**Crystals that contain molybdenum: selection by minimum direct gap**

Among 13 crystals that contain molybdenum, one is sought whose minimum direct gap lies within 0.050 eV of 1.716 eV. The minimum direct gap is obtained candidate by candidate from HSE06 calculations in VASP. All structures used here had first been relaxed with PBE+D3(BJ). For all candidates the mean atomic mass is available in advance:

| candidate | structure | mean atomic mass (u) |
|---|---|---|
| Mo2SeS3 | P2_1/m | 61.2 |
| MoTeSe | R3m | 100.8 |
| MoTeS | R3m | 85.2 |
| TaVMo2O11 | R3m | 40.0 |
| W3MoTe3Se5 | Pm | 118.8 |
| MoAsF | R3m | 63.3 |
| Mo2TeSe2S | P3m1 | 84.9 |
| W3MoS8 | Pmm2 | 75.3 |
| TaMo2SbO11 | R3m | 44.7 |
| WMoSe4 | Pmma | 99.3 |
| W3MoSe2S6 | P3m1 | 83.1 |
| WMoS4 | P-3m1 | 68.0 |
| WMoSe2S2 | P3m1 | 83.6 |

The choice is guided by earlier results for crystals that contain molybdenum, in which a higher mean atomic mass is mostly accompanied by a smaller minimum direct gap.

For TaMo2SbO11, the first candidate, the minimum direct gap comes out at 4.460 eV.

The value lies above the target, so W3MoTe3Se5, whose mean atomic mass of 118.8 u is higher, is calculated next, giving 1.155 eV.

From the last two results, a linear estimate suggests a mean atomic mass of about 106.2 u. The remaining candidate nearest to this is MoTeSe (100.8 u), giving 1.915 eV.

Outcome: no match found. The results gathered, taken together with the rule that steered the search, place the mean atomic mass of the wanted crystal between 100.8 u and 118.8 u. No remaining candidate has a mean atomic mass in that interval. Closest result: MoTeSe, with 1.915 eV.